**Y4AlPd4Bi (P4/m): density against strain along [100] under uniaxial stress**

For Y4AlPd4Bi (P4/m), the density should be 7.420 g/cm³, within 0.005 g/cm³. Which strain along [100] under uniaxial stress gives this? MACE-MPA-0 calculations in MACE 0.3.16 are used to find out. The available settings are -3, -1.5, 0, +1.5 and +3 %, and no others.

We begin at -1.5 % and get 7.498 g/cm³.
At this point the value is too high. The next setting follows from a known fact: stretching a crystal usually lowers its density. So we take 0 %. This gives 7.472 g/cm³.
Draw a straight line through the last two results. It meets the target near +3.0 %. So the next run is at +3 %, which gives 7.423 g/cm³.
The value lies within the tolerance, so we stop.